We are looking for a minimum optical phonon frequency of 53.6 cm⁻¹, within 4.0 cm⁻¹, among 9 crystals of three elements. The minimum optical phonon frequency is calculated for one crystal at a time, with PET-OMAD-S+D3(BJ) in UPET. The table below lists the bulk modulus of each candidate, known from earlier calculations.

<table>
<tr><th>candidate</th><th>structure</th><th>bulk modulus (GPa)</th></tr>
<tr><td>MgZn5Te6</td><td>Pmm2</td><td>51.09</td></tr>
<tr><td>AlIn4As5</td><td>R3m</td><td>61.69</td></tr>
<tr><td>Si5SnC6</td><td>Cm</td><td>203.47</td></tr>
<tr><td>Si2SnC3</td><td>P3m1</td><td>184.95</td></tr>
<tr><td>Bi2TeSe</td><td>P3m1</td><td>48.29</td></tr>
<tr><td>MgZn5S6</td><td>Pmm2</td><td>77.16</td></tr>
<tr><td>Zn3Te2Se</td><td>P3m1</td><td>58.08</td></tr>
<tr><td>BiPS4</td><td>I-4</td><td>43.96</td></tr>
<tr><td>Si7PbC8</td><td>Pm</td><td>200.81</td></tr>
</table>

To choose the next candidate, we use a trend from earlier results for crystals of three elements: where the bulk modulus is higher, the minimum optical phonon frequency is mostly higher too.

1. Our first calculation is for AlIn4As5, and it gives a minimum optical phonon frequency of 31.1 cm⁻¹.
2. Being below the target, the result points to a higher bulk modulus. For MgZn5S6 (bulk modulus 77.16 GPa), the calculation gave 51.5 cm⁻¹.

That matches the target of 53.6 cm⁻¹, so the search ends with this crystal.